Searching crystals of space group P6_3/mmc for one with the wanted density

I looked for one of 12 crystals of space group P6_3/mmc with a density of 4.133 g/cm³ within 0.300 g/cm³, calculating the candidates one by one with PW91 in GPAW 26.7.0. Here are the candidates with their mean atomic mass, which we already know:

```
candidate	mean atomic mass (u)
TiGe	60.25
ReB2	69.28
PbTe	167.40
InC	63.42
Pt2Ge	154.26
MoB2	39.19
Ga2Mo	78.47
NbC	52.46
ReC2	70.08
NbW2C3	82.77
Pd2Ge	95.16
C	12.01
```

Earlier results for crystals of space group P6_3/mmc show that those with a higher mean atomic mass mostly have a higher density, and I used that to guide the choice.

The search began with Pd2Ge, giving 10.287 g/cm³.

Too high, so I moved to a crystal with a lower mean atomic mass, namely C (12.01 u), which gave 3.502 g/cm³.

Being below the target, this pointed towards a higher mean atomic mass, so I took MoB2 next, with a mean atomic mass of 39.19 u, and got 7.083 g/cm³.

No luck, I'm sorry to say. The search is done, and whilst the results and the guiding rule suggest a mean atomic mass somewhere from 12.01 u to 39.19 u, there isn't an untried candidate within those bounds. Of everything tested, C came nearest, at 3.502 g/cm³.